# Matching a set Debye temperature among crystals of space group Cmcm

This search goes through 14 crystals of space group Cmcm, one at a time, until one shows a Debye temperature of 201 K within 20 K. Method: MACE-MPA-0 in MACE.

Known mean atomic mass of each candidate:

```
candidate  mean atomic mass (u)
Li4SiO4                    13.3
FeNi2                      57.7
Li2SeO4                    22.4
Pt3Si2                    128.3
CeNO4                      36.4
MgTeO4                     36.0
YSc2N3                     36.8
CsLuCdS3                   86.1
YRe2SiB                   100.0
Cu3Se2S                    63.4
HfMnSi                     87.2
RbCaYTe3                   99.5
ZrPb2                     168.5
AlNiRu                     62.2
```

Among crystals of space group Cmcm, a higher mean atomic mass has mostly gone with a lower Debye temperature in earlier results, so that guides which candidate to try.

The first candidate is CeNO4. Its Debye temperature comes out as 304 K.

Since the value is too high, FeNi2 is tried next for its higher mean atomic mass of 57.7 u. It gives 480 K.

For FeNi2 the value moved away from the target, against the rule of thumb. The mean atomic mass alone does not decide, and the search continues. Since the value is too high, Pt3Si2 is tried next for its higher mean atomic mass of 128.3 u. It gives 287 K.

A linear estimate from the last two results points to a mean atomic mass near 159.8 u. The closest remaining candidate is ZrPb2, at 168.5 u, which gives 188 K.

This is the crystal sought, and the search ends.